Determination of the strain along [001] under uniaxial stress at which SiGe2Sn (P-4m2) reaches a target mean nearest-neighbour distance

The question is at which strain along [001] under uniaxial stress the mean nearest-neighbour distance of SiGe2Sn (P-4m2) equals 2.5502 Å, to within 0.0007 Å. It is answered by PBE calculations carried out in GPAW. Runs are available only at the following settings: 0, +1.2, +2.4 and +3.6 %.

Starting at 0 %, the result is 2.5369 Å.

As stretching a crystal usually moves its atoms apart, a value that is too low indicates on which side to continue. The next run uses +1.2 % and yields 2.5413 Å.

Assuming a linear dependence between the last two runs gives +3.6 %. The closest setting available, +3.6 %, yields 2.5505 Å.

The tolerance is met. No further runs are made.

Summary of all runs, in the order carried out:

```
strain (%),mean nearest-neighbour distance (Å)
0,2.5369
1.2,2.5413
3.6,2.5505
```